The task is to find, among 10 crystals that contain sulfur, one with a minimum direct gap of 1.449 eV, give or take 0.060 eV. Each candidate is calculated in turn with TPSS in Quantum ESPRESSO. A separate method, PBEsol, was used to relax the structures first. The mean atomic mass of each candidate is known in advance, as the table shows:

| candidate | structure | mean atomic mass (u) |
|---|---|---|
| CsAlS2 | Fd-3m | 56.0 |
| MgCdS2 | P-4m2 | 50.2 |
| ZnS | P6_3mc | 48.7 |
| MgCd3S4 | Cmmm | 61.2 |
| Zn2CdHgS4 | Cm | 71.5 |
| Ag6HS2Cl | C2 | 74.8 |
| MgHfS3 | P4mm | 59.8 |
| CdZnS2 | Pm | 60.5 |
| ZnS | wurtzite | 48.7 |
| Zn6CdHgS8 | P3m1 | 60.1 |

For crystals that contain sulfur, the mean atomic mass and the minimum direct gap tend to move in opposite directions. Earlier results show that a higher mean atomic mass mostly means a smaller minimum direct gap. The search follows that hint. The first candidate is Zn6CdHgS8. Its minimum direct gap comes out at 1.045 eV. That is too low, so the next candidate should have a lower mean atomic mass. The choice is CsAlS2, whose mean atomic mass is 56.0 u. It gives 2.401 eV. A linear estimate from the last two results points to a mean atomic mass near 58.9 u. The closest remaining candidate is MgHfS3, with 59.8 u. Its result is 1.451 eV. This crystal is the one the search was looking for.